Search among crystals of three elements for a given volume per atom

A volume per atom of 12.8 Å³, within 0.6 Å³, is the target for a search among 8 crystals of three elements. The calculations use LDA in SIESTA 5.4.2, one candidate after another. The mean atomic mass of the candidates, known in advance, is listed below.

| candidate | structure | mean atomic mass (u) |
|---|---|---|
| ZnPbTe2 | P-4m2 | 131.9 |
| BaClF | P4/nmm | 63.9 |
| PdMoTe4 | P-3m1 | 118.8 |
| ZrGe3O8 | P-4m2 | 36.4 |
| TiVC | P4/nmm | 36.9 |
| CsNa2As | Heusler | 63.5 |
| TiPdSi | Pnma | 60.8 |
| Zr2SeS | Imm2 | 73.4 |

For crystals of three elements, earlier results link a higher mean atomic mass to a larger volume per atom in most cases. The choice of the next candidate follows this trend.

The first candidate is ZnPbTe2, with a volume per atom of 35.9 Å³.

This is too high, so the next candidate has a lower mean atomic mass: TiVC, at 36.9 u. It gives 11.2 Å³.

Too low, so the search moves to a higher mean atomic mass. The choice is TiPdSi, with 60.8 u, which gives 14.1 Å³.

After three runs, no crystal has been found. The results and the guiding rule place the mean atomic mass of the wanted crystal between 36.9 u and 60.8 u. None of the remaining candidates has a mean atomic mass in this interval. The nearest value, 14.1 Å³, belongs to TiPdSi.